**Volume per atom of Nb3Sn (Cu3Au type) as a function of biaxial strain in the (111) plane**

We want to know the biaxial strain in the (111) plane at which Nb3Sn (Cu3Au type) has a volume per atom of 18.568 Å³, to within 0.020 Å³. The runs below were done with r2SCAN in VASP. Keep in mind that runs exist for -1.5, -1, -0.5 and 0 % only.

Starting at -1.5 %, we obtain 18.354 Å³. Given that the value is too low and that stretching a crystal usually gives it more volume, the appropriate next setting is -1 %. It yields 18.461 Å³.

From a linear estimate based on the last two runs, the target should lie at about -0.50 %. Running at -0.5 %, the closest available setting, gives 18.568 Å³. This meets the target within the tolerance. In total the search took three runs.